### Finding a crystal with a given volume per atom among crystals of four elements

The task is to find which of 14 crystals of four elements has a volume per atom of 10.0 Å³, give or take 0.6 Å³. Each candidate is calculated in turn with PET-MAD-S 1.6, using UPET. Each candidate comes with a known mean atomic mass, as listed here.

| candidate | mean atomic mass (u) |
|---|---|
| ScZnGaO4 (R3m) | 35 |
| AlIn2AsP2 (P-3m1) | 66 |
| Zr2Nb2Si3Ge (Pm) | 66 |
| Al6Sb3As2P (P31m) | 59 |
| ZnPbSeS (R3m) | 96 |
| Zn2Al3InO8 (R-3m) | 32 |
| AlInSn4P2 (P-6m2) | 85 |
| Zr2Hf2C3N (R3m) | 74 |
| AlGaInAs3 (P3m1) | 73 |
| Ta2Nb2Mo2C3 (C2/m) | 86 |
| BeAg2SnS4 (I-42m) | 59 |
| Ta2NbV2C5 (Cm) | 62 |
| Zr2NbCN2 (Immm) | 53 |
| ZnGaTlO4 (R3m) | 58 |

In earlier results for crystals of four elements, the mean atomic mass and the volume per atom have mostly risen together, so that a higher mean atomic mass meant a larger volume per atom. The search follows this trend.

For Ta2Nb2Mo2C3, tried first, the volume per atom is 13.4 Å³.

Too high, so we move to a lower mean atomic mass. The choice is Zr2Hf2C3N, whose mean atomic mass is 74 u, and its result is 12.6 Å³.

A linear estimate from the two latest results suggests a mean atomic mass of roughly 35 u. Among those not yet tried, ScZnGaO4 is nearest, with 35 u. Its result is 11.3 Å³.

The result is above the target. Turning to a crystal with a lower mean atomic mass, we pick Zn2Al3InO8 (32 u) and get 10.2 Å³.

With this, the target of 10.0 Å³ is met within the tolerance, and the search among the crystals is over.